This search looks for the pressure that brings the mean nearest-neighbour distance of Li2HfPbSe4 (Pmm2) to 2.667 Å, to within 0.003 Å, using PBEsol in VASP 6.6.1. Because runs can only be performed at 0, 1, 2 and 3 GPa, the question comes down to choosing among these settings.

A first calculation at 0 GPa yields 2.689 Å. So far the result is too high. Physics offers a guide here: pressure usually brings the atoms closer together. Following that hint, the next run uses 1 GPa and yields 2.685 Å. That moved in the right direction without quite getting there, and a run further on at 2 GPa gives 2.676 Å. Fitting a straight line to the last two points puts the target near 3.0 GPa. At 3 GPa, the nearest setting available, the result is 2.661 Å. Settings 2 GPa and 3 GPa sit next to each other in the available range, and the target of 2.667 Å falls between their results. Neither is close enough to count, however. The best that can be offered is 3 GPa, which gives 2.661 Å, together with a linear estimate of about 2.6 GPa for where the target would be reached.

For reference, all of these runs are collected here in the sequence in which they were made.

\begin{tabular}{lr}
\hline
pressure (GPa) & mean nearest-neighbour distance (Å) \\
\hline
0 & 2.689 \\
1 & 2.685 \\
2 & 2.676 \\
3 & 2.661 \\
\hline
\end{tabular}